The question is at which pressure the volume per atom of Ba4Zr3TiO12 (P4/mmm) reaches 14.06 Å³. A tolerance of 0.03 Å³ is allowed. Calculations with r2SCAN in VASP answer it. Only the following settings can be computed: 0, 2, 4, 6 and 8 GPa.

A run at 6 GPa comes first. It returns 13.91 Å³. The value so far is too low. We know that pressure lowers the volume per atom. The next setting is therefore 4 GPa. It gives 14.06 Å³. This matches the target of 14.06 Å³ within the tolerance. The search ends after two runs.